The aim is a bulk modulus of 116.23 GPa, within 4.00 GPa, among 10 crystals of space group Pmmm. Each candidate gets its own PBE calculation in the unnamed code.

From earlier runs, the mean nearest-neighbour distance of each candidate is as follows.

| candidate | mean nearest-neighbour distance (Å) |
|---|---|
| SiGe2SnO8 | 1.8889 |
| TiNbSi2 | 2.6041 |
| TaZnB4 | 1.9914 |
| Ti2TaNbRu4 | 2.6850 |
| Zn2NiPt | 2.5954 |
| TaAlB4 | 1.9607 |
| Zn2NiPd | 2.5762 |
| Ti4Al3Ga | 2.8167 |
| NbVSi2 | 2.5546 |
| Zr2TiNbSi4 | 2.6422 |

Among crystals of space group Pmmm, a larger mean nearest-neighbour distance has mostly gone with a lower bulk modulus in earlier results, so the choice is made with that in mind. A first calculation on Ti2TaNbRu4 returns 228.21 GPa. With the value too high, Ti4Al3Ga comes next for its larger mean nearest-neighbour distance of 2.8167 Å, and it gives 114.81 GPa. Found it. This crystal meets the tolerance after two runs.